The task is to locate the strain along [001] under uniaxial stress for which the volume per atom of ZrPt4MoSi6 (Pm) equals 15.590 Å³, with a tolerance of 0.010 Å³. All runs use PET-OMat-S in UPET. Because the runs were restricted to -1.5, -0.75, 0, +0.75 and +1.5 %, intermediate settings are not considered here.

At +1.5 %, the initial calculation yields 15.781 Å³.
Given that stretching a crystal usually gives it more volume, and that the present value is too high, the setting +0.75 % follows. Its result is 15.735 Å³.
The last two runs, joined by a straight line, point to roughly -1.61 %. Since -1.5 % is the nearest setting available, it is calculated next and gives 15.588 Å³.
In total three runs were needed, as this result falls within the tolerance.